**A target mean nearest-neighbour distance among crystals of space group P3m1**

I searched 10 crystals of space group P3m1 for a mean nearest-neighbour distance of 2.564 Å, allowing 0.010 Å either way, calculating one candidate at a time with PET-OMat-S+D3(BJ) in UPET.

Each candidate is listed below with its mean atomic mass, known in advance.

```
candidate     mean atomic mass (u)
Al4SeS3                      35.38
Ga4In4Se5S3                  76.83
Sn3SeS5                      66.16
Mg3HgTe2S2                   74.10
Al5GaSb6                     77.93
GaIn3Te2S2                   91.69
Bi5SbSe6                    136.71
Mo2TeSe3                     92.74
Al4Ga2Sb4AsP                 70.03
InAlN2                       42.45
```

Among crystals of space group P3m1, the earlier calculations mostly pair a higher mean atomic mass with a larger mean nearest-neighbour distance. I applied this rule only to crystals of space group P3m1 when choosing the next candidate. The search began with Al4Ga2Sb4AsP, which gave a mean nearest-neighbour distance of 2.532 Å. The result was below the target, so the next run was Mg3HgTe2S2, with its higher mean atomic mass of 74.10 u. It gave 2.561 Å. This crystal is the one I was looking for, so the search ends here.